# Crystals of space group R3: screening by band gap

Which of 10 crystals of space group R3 has a band gap of 4.39 eV, within 0.20 eV? To answer this, the band gap is computed for each candidate in turn, with PBE in SIESTA. Before these calculations, the structures had been relaxed with PBEsol.

The mean atomic mass of each candidate is already known and is listed below.

```
candidate   mean atomic mass (u)
Ru4Si3Ge                      70
ScAl2InO6                     31
ZnCdW2O6                      64
Li7TaO6                       23
AlGaO3                        29
Sc3AlO6                       26
AlGaIn2Se6                    80
Y2GaInO6                      46
Ti2RuBiO6                     50
LaAlO3                        43
```

In selecting candidates, use was made of the observation that crystals of space group R3 with a higher mean atomic mass mostly have a smaller band gap, according to earlier results. The first calculation, for AlGaO3, yields a band gap of 3.89 eV. The result lies below the target, so Li7TaO6, whose mean atomic mass is lower at 23 u, is calculated next. It yields 4.47 eV. Its value lies within the tolerance, and it is thus the crystal sought.